The question here is at which biaxial strain in the (0001) plane the mean nearest-neighbour distance of Ti3GeC2 (P6_3/mmc) reaches 2.1997 Å, within 0.0020 Å. We'll answer it with PBE calculations in VASP 6.6.1. The runs are limited to -2.4, -1.2, 0, +1.2 and +2.4 %, with nothing in between.

The first run, at 0 %, gives 2.2218 Å. The value so far is too high, and we know that stretching a crystal usually moves its atoms apart. That points us to -1.2 %, which gives 2.2108 Å.

From a straight line through the last two runs, the target should be around -2.4 %. We run at -2.4 %, the nearest available setting, and get 2.2003 Å. That's within the tolerance of the target, so we can stop here.